### A screen of crystals of space group R3m that contain sulfur for a given maximum zone-centre phonon frequency without LO shift

We look for a maximum zone-centre phonon frequency without LO shift of 658.8 cm⁻¹, within 20.0 cm⁻¹, among 11 crystals of space group R3m that contain sulfur. Each candidate is calculated separately. The method is PET-OMat-S, the program UPET. Earlier calculations give the mean nearest-neighbour distance of each candidate. The table below lists them.

\begin{tabular}{lr}
\hline
candidate & mean nearest-neighbour distance (Å) \\
\hline
Be3Hg2Se3S2 & 2.284 \\
NaBiSeS & 2.912 \\
Cd2Pb3Se2S3 & 2.902 \\
CuGeTeS & 2.621 \\
Hg2Pb3Se2S3 & 2.928 \\
Zn2Pb3Se2S3 & 2.626 \\
KLaTeS & 3.124 \\
Zn3Hg2Se3S2 & 2.477 \\
ZnSiCS & 2.048 \\
MgZn3CdS5 & 2.388 \\
YNbCS & 2.397 \\
\hline
\end{tabular}

Earlier results hold a useful hint for crystals of space group R3m that contain sulfur. Those with a larger mean nearest-neighbour distance tend to have a lower maximum zone-centre phonon frequency without LO shift. So the mean nearest-neighbour distance guides the search. The first candidate is Be3Hg2Se3S2. Its maximum zone-centre phonon frequency without LO shift comes out as 583.9 cm⁻¹. This is too low. So we pick a crystal with a smaller mean nearest-neighbour distance: ZnSiCS, with 2.048 Å. It gives 663.7 cm⁻¹. This is the crystal we want. It took two runs to find it.